There are 8 candidates, all of them crystals that contain phosphorus. We want one with an effective electron mass of 0.213 mₑ, accurate to 0.010 mₑ. The calculations use PBEsol, run in the unnamed code. The table lists the band gap of each candidate. These values come from earlier calculations.

```
candidate          band gap (eV)
Al2Ga2InP5 (Imm2)           1.32
Ga4As3P (Amm2)              0.70
Ag10P2S8I3Cl (Cm)           0.97
Ga5SbAs2P2 (Imm2)           0.43
Zn4AsPH2O10 (P1)            2.80
B3PC6N2 (P1)                1.60
Al2Ga3In2BP8 (Pm)           0.68
Al5GaAs3P3 (P3m1)           1.22
```

We can use a trend found in earlier results for crystals that contain phosphorus. In these crystals, the effective electron mass is mostly larger where the band gap is larger. That guides our choice.

We start with B3PC6N2. The calculation gives 0.413 mₑ. The last result lies above the target. We pick Ga5SbAs2P2, since its band gap of 0.43 eV is smaller. Its result is 0.047 mₑ. From the last two points, a straight line predicts a band gap of roughly 0.96 eV. The nearest remaining crystal is Ag10P2S8I3Cl, with 0.97 eV. It yields 0.178 mₑ. The linear estimate gives a band gap of 1.11 eV. The best match left is Al5GaAs3P3, at 1.22 eV. The calculation gives 0.331 mₑ. Step one is to fix the range. By the search rule and the results so far, the band gap of the wanted crystal lies between 0.97 eV and 1.22 eV. Step two is to compare the untried candidates with this range. No candidate falls within it. The closest result stays with Ag10P2S8I3Cl, at 0.178 mₑ.